The strain along [0001] under uniaxial stress is sought at which Zr4Al3C6 (P6_3/mmc) has a volume per atom of 12.23 Å³ within 0.02 Å³. Each run is an r2SCAN calculation in VASP. Runs can be performed at -3, -1.5, 0, +1.5 and +3 % and at no other setting.

The search begins at 0 %, giving 12.34 Å³.

So far the value is too high, and stretching a crystal usually gives it more volume. This points to -1.5 %, which gives 12.22 Å³.

This meets the target within the tolerance, and no further runs are needed.

Exactly 12.23 Å³ lies at about -1.38 %, by interpolation between runs.